The task: find the biaxial strain in the (100) plane at which HfPtSe4 (P2/m) has a volume per atom of 21.813 Å³, give or take 0.040 Å³. Each trial is a PBE+D3(BJ) calculation run in VASP. The available settings are limited to -3.6, -2.4, -1.2 and 0 %.

The first run, at 0 %, gives 22.401 Å³. The current value is too high, and stretching a crystal usually gives it more volume. Both together point to −1.2 % as the next setting. Running it gives 22.092 Å³.

A linear estimate from the last two runs puts the target at roughly −2.3 %. The nearest setting we can use is −2.4 %, which gives 21.794 Å³. We are within the tolerance now, and the search stops.